**Biaxial strain in the (100) plane as a handle on the volume per atom of ZrGe3O8 (C222)**

Here's the question: at which biaxial strain in the (100) plane does the volume per atom of ZrGe3O8 (C222) reach 11.12 Å³, to within 0.02 Å³? We answer it with PBEsol calculations in VASP. The runs available to us cover -3, -2, -1 and 0 %, and nothing in between.

We start at 0 % and get 11.45 Å³. With the value too high, and given that stretching a crystal usually gives it more volume, the next setting to try is -1 %. It gives 11.34 Å³.

A linear estimate from the last two runs points to about -3.0 %. Taking the nearest available setting, -3 %, we get 11.12 Å³. Close enough to 11.12 Å³, and the search ends after three runs.